The task is to find, among 10 crystals of space group Pm that contain boron, one with a formation energy of −0.291 eV/atom ± 0.040 eV/atom. Candidates are calculated one after another with PBE in Quantum ESPRESSO.

The table gives the known mean atomic mass of all candidates.

```
candidate   mean atomic mass (u)
Al2GaBAs4                   54.3
In3BN4                      51.4
Ga3In4BN8                   49.5
In5BSbAs4P                  86.4
Al2GaBSb4                   77.7
Ti3VB4                      29.7
Al2GaBP4                    32.3
FeCoNi2B4                   34.4
Al2GaBN4                    23.8
Nb3VB4                      46.6
```

The choice of candidates is guided by a trend seen in earlier results for crystals of space group Pm that contain boron: where the mean atomic mass is higher, the formation energy is mostly higher as well.

We start with Al2GaBAs4. Its formation energy comes out as −0.198 eV/atom.

Since the value is too high, the next crystal should have a lower mean atomic mass. The choice is Ga3In4BN8, at 49.5 u, and it yields −0.058 eV/atom.

This runs against the rule of thumb: the result for Ga3In4BN8 lies further from the target. The mean atomic mass is therefore not the only thing that matters, and the search proceeds. Because the last result exceeds the target, FeCoNi2B4 is taken next for its lower mean atomic mass of 34.4 u. Its result is −0.316 eV/atom.

The result matches the target of −0.291 eV/atom within the tolerance, and this crystal is the one sought. The search ends after three runs.